The aim of this experiment is to find the biaxial strain in the (001) plane at which Sr2HfTiO6 (Pmm2) has a band gap of 2.11 eV, with a tolerance of 0.03 eV. The runs use PBE in CP2K 2026.2. Before these calculations, the crystal structures had been relaxed with PBEsol. Calculations are available only at the following settings: -2.4, -1.2, 0, +1.2 and +2.4 %.

The first run, at +1.2 %, gives 2.24 eV. The value is too high so far. To learn how it responds, the next run is at +2.4 %, giving 2.10 eV. The result lies close enough to the target of 2.11 eV, and the search stops after two runs. Between the runs, an interpolation places the exact value of 2.11 eV near +2.31 %.